At which biaxial strain in the (111) plane does RuGe (P2_13) have a mean nearest-neighbour distance of 2.489 Å, to within 0.001 Å? We address this with PBE calculations in CP2K. Runs were possible only at the settings -2, -1, 0, +1 and +2 %.

At 0 %, the calculation yields 2.478 Å. The result so far is too low. It is known that stretching a crystal usually moves its atoms apart. The next run therefore uses +1 %. It gives 2.484 Å. The last two runs suggest, on a straight line, a setting of about +1.8 %. The closest available choice is +2 %, which gives 2.489 Å. The result falls within the tolerance. In total, the search took three runs.